We determine the biaxial strain in the (001) plane at which GaIn7As4P4 (Pmm2) attains a mean nearest-neighbour distance of 2.524 Å to within 0.001 Å, using PET-MAD-S 1.6 in UPET 0.3.1. Calculations are available only at -0.8, 0, +0.8 and +1.6 %.

The first run, at 0 %, gives 2.530 Å.

−0.8 % is chosen next because the value is too high and stretching a crystal usually moves its atoms apart. This run gives 2.524 Å. This value falls inside the tolerance, which concludes the search.